This section follows a search for the pressure that gives Cu3SbP (P-6m2) a volume per atom of 17.990 Å³, within 0.100 Å³, the volume per atom being calculated with PET-OMat-S in UPET 0.3.1. It should be kept in mind that the available settings are restricted to 0, 5, 10 and 15 GPa, and no calculation can be performed between or beyond them.

We begin at 0 GPa, where the calculation gives 18.954 Å³. It is known that pressure lowers the volume per atom. With the current value too high, this fixes the side on which the search must continue, and the run with 5 GPa returned 17.928 Å³. This meets the target 17.990 Å³ within the tolerance, which concludes the search after two runs. If one interpolates between the runs, the value of exactly 17.990 Å³ corresponds to about 4.70 GPa.